**Locating a target density within crystals of four elements**

The question is which of 14 crystals of four elements has a density equal to 5.318 g/cm³ to within 0.200 g/cm³. Candidates are calculated one after another with PBE+D3(BJ), using VASP. Known values of mean atomic mass for all candidates:

| candidate | mean atomic mass (u) |
|---|---|
| Ni2Ru3Si3Ge2 (Cmmm) | 65.01 |
| CuSbBr2F2 (Pmn2_1) | 63.85 |
| Zn2Cd3Sn3O8 (P4mm) | 59.51 |
| Bi2Sb2Te5S (Pm) | 133.15 |
| AlB6SbN6 (Fmm2) | 21.26 |
| Mo3SnSe2S6 (P3m1) | 63.07 |
| In4Te4SeS (C2/m) | 108.07 |
| Ti2VMoS8 (P3m1) | 41.59 |
| TaInAs2Cl2 (Pm) | 86.09 |
| Pt2Re2SeS7 (P3m1) | 88.83 |
| Bi2TeSeS (R3m) | 131.32 |
| NaNbSe2O7 (Cmcm) | 35.08 |
| TaNbPdS6 (Cm) | 63.63 |
| ZnAg2SiS4 (P-3m1) | 54.68 |

Among crystals of four elements, a higher mean atomic mass has mostly gone with a higher density in earlier results. The next candidate is chosen on this basis.

1. The first candidate is Bi2TeSeS. Its density is 7.530 g/cm³.
2. The value is too high. TaInAs2Cl2, with its lower mean atomic mass of 86.09 u, is calculated next and yields 5.579 g/cm³.
3. To lower the result, Ni2Ru3Si3Ge2 is chosen, whose mean atomic mass is lower (65.01 u). Its value is 8.675 g/cm³.
4. Ni2Ru3Si3Ge2 moves the result in the wrong direction. The rule based on mean atomic mass does not hold in this case, and the search is continued. Since the value exceeds the target, the search moves to a lower mean atomic mass. NaNbSe2O7, at 35.08 u, gives 4.181 g/cm³.
5. A straight line through the last two results puts the target at a mean atomic mass of about 42.65 u. Of the remaining candidates, Ti2VMoS8 (41.59 u) comes nearest. It gives 3.931 g/cm³.
6. For Ti2VMoS8, the deviation from the target increased, against the expected tendency. This shows that mean atomic mass is not the only factor. The search proceeds. Since the value falls short of the target, the search moves to a higher mean atomic mass. CuSbBr2F2, at 63.85 u, gives 5.298 g/cm³.

The value lies within the tolerance around the target of 5.318 g/cm³, so this crystal is the one sought.